The biaxial strain in the (001) plane at which the strain normal to the plane of GaAlN2 (P-4m2) reaches −1.763 %, within 0.200 %, is sought here by calculations with PET-MAD-S 1.6+D3(BJ) in UPET. The settings considered here are restricted to -2, -1, +1 and +2 %.

The first run, at −2 %, yields 1.993 %. It is known that a crystal that is stretched in a plane usually gets thinner across it. With the current value too high, the calculation was therefore repeated at +1 %, which yielded −1.102 %.

From a straight line through the two most recent results, the target is expected at about +1.6 %. The run is made at +2 %, the nearest available setting, and gives −2.216 %. None of the available settings reproduces −1.763 % within the tolerance. It lies between the values for the adjacent settings +1 % and +2 %, of which +2 % is the closer, with −2.216 %. A straight line through both results reaches the target at approximately +1.6 %.